The task is to find, among 10 crystals that contain silicon, a crystal with a minimum direct gap of 3.593 eV give or take 0.300 eV. We work through the candidates one by one, using G0W0@PBE in VASP 6.6.1. For the geometry, we relied on structures that had already been relaxed with PBE.

The following table gives the known mean atomic mass for every candidate.

```
candidate	mean atomic mass (u)
Si3Sn (R3m)	50.7
SiO2 (C222_1)	20.0
Si3PbC4 (P3m1)	42.4
Si2SnO6 (C2)	30.1
Si4GeC5 (P3m1)	24.5
Si3Sn (P-4m2)	50.7
SiO2 (P6_3/mmc)	20.0
Si2N2O (Cmc2_1)	20.0
Zn2SiO4 (I4/mmm)	31.8
SrCaSi (Pnma)	51.9
```

When choosing among crystals that contain silicon, it helps that a higher mean atomic mass has mostly gone with a smaller minimum direct gap in earlier results for such crystals. We let this guide the search.

1. We begin with Si2SnO6, which gives 6.181 eV.
2. The result is above the target. We therefore move to a higher mean atomic mass and try Si3PbC4 (42.4 u), which gives 1.837 eV.
3. The value lies below the target, so we turn to Zn2SiO4, whose mean atomic mass of 31.8 u is lower. It comes out at 3.541 eV.

That makes this crystal the one we wanted, and the search is done.